The target is a strain normal to the plane of 0.3 % for TiPBr (P-6m2), with a tolerance of 0.1 %. The biaxial strain in the (0001) plane is varied between runs, each calculated with rVV10 in Quantum ESPRESSO. At settings other than -1.5, -0.75, +0.75 and +1.5 %, no runs could be done.

At +1.5 %, the first calculation yields -0.6 %. The current result is too low, and a crystal that is stretched in a plane usually gets thinner across it. This fixes the side on which the next setting is chosen. At +0.75 % the calculation gives -0.3 %.

A linear estimate from the last two results places the target near -0.75 %. The run is made at -0.75 %, the closest available setting, and yields 0.3 %. This result is close enough to the target of 0.3 %, so the search stops here, after three runs in total.

All runs of this section are collected in the following table in chronological order.

\begin{tabular}{lr}
\hline
strain (\%) & normal strain (\%) \\
\hline
1.5 & -0.6 \\
0.75 & -0.3 \\
-0.75 & 0.3 \\
\hline
\end{tabular}